Screening crystals that contain hafnium for a target band gap

Goal: find which of 9 crystals that contain hafnium has a band gap of 1.7 eV, within 0.1 eV. The band gap is calculated for one candidate at a time with PBEsol in VASP 6.6.1.

From earlier calculations, mean nearest-neighbour distance for each candidate is as follows.

```
candidate,structure,mean nearest-neighbour distance (Å)
ZrHfGe2O8,P422,1.8589
HfNiPt2Si4,Pm,2.4034
ZrHfPt2Ge2,P-4m2,2.6456
Hf3TiO8,Pmmm,2.1247
Hf2Ni2SiPb,P-4m2,2.5435
Lu2HfSiO7,Cm,1.8444
Zr5HfN6,P-6m2,2.2693
HfCd4SiO8,P2/m,2.0341
Ca3HfTiO7,I4mm,2.0615
```

Earlier results for crystals that contain hafnium show that those with a larger mean nearest-neighbour distance mostly have a smaller band gap. This guides the choice.

A first calculation for ZrHfGe2O8 gives 3.7 eV.

The value lies above the target. A larger mean nearest-neighbour distance is called for, and Zr5HfN6, at 2.2693 Å, gives 0.0 eV.

A linear estimate from the last two results points to a mean nearest-neighbour distance near 2.0807 Å. The closest remaining candidate is Ca3HfTiO7, at 2.0615 Å, which gives 1.7 eV.

Found after three runs: this crystal is within the tolerance of the target value.